The aim is to find the pressure at which the minimum direct gap of W2SeS3 (P3m1) reaches 1.474 eV, within 0.009 eV. Calculations with PBE+D3(BJ) in VASP are used to answer this. Because the runs were restricted to 0, 1.5, 3 and 4.5 GPa, intermediate settings are not considered here.

A first calculation is made at 0 GPa and gives 1.448 eV.

Because the opening run at the extreme end of the range already produced a value below the target, the search could move in one direction only. At 1.5 GPa the result was 1.495 eV.

The target 1.474 eV falls between the results for 0 GPa and 1.5 GPa, which are adjacent settings. Both miss the tolerance. Closest: 1.5 GPa, at 1.495 eV. A straight line between the two results crosses the target near 0.8 GPa.